The aim is to find the thickness of a film with (001) faces at which ScN (rock salt) has a band gap of 1.910 eV (tolerance 0.020 eV). Calculations were run with PBE0 in the unnamed code. Before these calculations, all geometries had been optimised using PBE. The available settings are limited to 6.8, 11.3, 15.8 and 20.3 Å.

Starting at 15.8 Å, the value obtained is 1.646 eV.

This is too low, and a single run does not show which direction to take, so a second run is made at 20.3 Å. It gives 1.595 eV.

As the step went in the wrong direction, 6.8 Å is tried instead, with a result of 1.909 eV.

The result falls within the tolerance, which completes the search.